The goal is a basal-plane lattice thermal conductivity at 300 K of 25.3 W/(m K) for LiNbO2 (P6_3/mmc), within 1.0 W/(m K). We vary the biaxial strain in the (0001) plane and calculate with PBEsol in VASP. Calculations are available only at -1.5, -0.75, 0, +0.75 and +1.5 %.

The first run, at 0 %, gives 31.0 W/(m K). This is too high. One run does not show which way to go. A second run at +1.5 % gives 21.1 W/(m K). A straight line through the last two points meets the target near +0.86 %. We take +0.75 %, the nearest setting, which gives 25.7 W/(m K). This is within the tolerance of the target, so the search stops.

The runs are summarized below in the order performed.

```
strain (%)  basal-plane lattice thermal conductivity at 300 K (W/(m K))
0                                                                  31.0
1.5                                                                21.1
0.75                                                               25.7
```